Which of 15 crystals of three elements has a minimum direct gap of 0.71 eV, within 0.10 eV? We calculate the minimum direct gap with PBEsol+SOC in GPAW, one candidate at a time. The structures used here come from an earlier relaxation with r2SCAN.

Before starting, here is the mean atomic mass of every candidate:

| candidate | structure | mean atomic mass (u) |
|---|---|---|
| BaTiO3 | Amm2 | 46.6 |
| SrCa2Te3 | P-3m1 | 91.8 |
| NaNbO3 | cubic perovskite | 32.8 |
| YAgTe2 | P-42_1m | 113.0 |
| K3IO | Pm-3m | 52.0 |
| GaBAs2 | R3m | 57.6 |
| TiSn3S8 | R-3m | 55.0 |
| Al8As5P3 | Amm2 | 42.7 |
| Cs3NaH4 | Pmmm | 53.2 |
| NaAlS2 | I-42d | 28.5 |
| BaTiF6 | R-3m | 37.4 |
| Cs2PtI6 | Fm-3m | 135.8 |
| CsBaH3 | cubic perovskite | 54.7 |
| LiGaO2 | P6_3/mmc | 27.2 |
| CsCaH3 | cubic perovskite | 35.2 |

Among crystals of three elements, earlier results show the minimum direct gap mostly falling as the mean atomic mass rises: a higher mean atomic mass usually means a smaller minimum direct gap. This guides the search. Our first run is for CsCaH3, which gives 2.89 eV. Too high. Next is SrCa2Te3, whose mean atomic mass is higher, at 91.8 u. Its result is 2.24 eV. The result is above the target. We therefore pick a crystal with a higher mean atomic mass, Cs2PtI6 (135.8 u), and get 0.55 eV. The result is below the target. We therefore pick a crystal with a lower mean atomic mass, YAgTe2 (113.0 u), and get 0.65 eV. This is within the tolerance, so this crystal is the one we were looking for.